Matching a target density within crystals that contain ruthenium

Among 17 crystals that contain ruthenium, we look for a density of 6.03 g/cm³ within 0.30 g/cm³, running PBEsol calculations in GPAW 26.7.0 for one candidate at a time.

For every candidate, the mean atomic mass is known in advance. The table lists it.

| candidate | structure | mean atomic mass (u) |
|---|---|---|
| RuW | Cmmm | 142.5 |
| RhRu | P-3m1 | 102.0 |
| RuMo3Si8 | Cmmm | 51.1 |
| AuRuGe2 | Pmn2_1 | 110.8 |
| NbAlRu2 | Heusler | 80.5 |
| TiNbRu2 | P4/mmm | 85.7 |
| TiRuPb2O6 | P4/mmm | 65.9 |
| CuRu | R-3m | 82.3 |
| RuOs3GeSn3 | P1 | 137.6 |
| Co7Ru | P4/mmm | 64.2 |
| NiRuGe | P6_3/mmc | 77.5 |
| TiAlRu2 | P4/mmm | 69.2 |
| Al6Cu2Ru | P-3m1 | 43.3 |
| TiTaCo5Ru | Pmm2 | 78.1 |
| LaRu4P12 | Im-3 | 53.8 |
| MgRu2 | cubic Laves | 75.5 |
| RhRu | WC type | 102.0 |

Earlier results for crystals that contain ruthenium show that those with a higher mean atomic mass mostly have a higher density, and this guides the choice.

1. Our first calculation, for TiAlRu2, yields a density of 8.39 g/cm³.
2. The result is too high, so we move to a crystal with a lower mean atomic mass: RuMo3Si8, with 51.1 u. It gives 5.67 g/cm³.
3. A linear estimate from the last two results suggests a mean atomic mass of roughly 53.5 u. The closest remaining candidate is LaRu4P12, with 53.8 u, whose calculation yielded 5.85 g/cm³.

With this result the crystal matches 6.03 g/cm³, and the search stops after three runs.